Among 9 crystals of space group P2_1/c, we look for one with a formation energy of −1.24 eV/atom, to within 0.09 eV/atom. Each candidate is calculated in turn, with PBEsol in GPAW. For reference, these are the volumes per atom of the candidates from earlier calculations.

| candidate | volume per atom (Å³) |
|---|---|
| NiSeS | 15.46 |
| ZnGeN2 | 11.99 |
| TaIrO4 | 11.24 |
| PtSeS | 21.31 |
| ZrSnO4 | 12.41 |
| CuP2 | 15.74 |
| HfVO4 | 11.13 |
| PdSeS | 19.70 |
| TaFeO4 | 11.20 |

We can use a trend from earlier results. For crystals of space group P2_1/c, the formation energy is mostly higher where the volume per atom is larger. We begin with ZnGeN2, which gives −0.22 eV/atom. Since the result is above the target, we pick HfVO4, with a smaller volume per atom of 11.13 Å³. Result: −2.86 eV/atom. A linear estimate from the last two results points to a volume per atom of roughly 11.66 Å³. The closest remaining candidate is TaIrO4, at 11.24 Å³, which gives −1.88 eV/atom. Let's close this search. Our rule and the runs so far tell us the right crystal should sit between 11.24 Å³ and 11.99 Å³ in volume per atom. There is no remaining candidate in that interval. Of everything we computed, TaIrO4 came closest, with −1.88 eV/atom.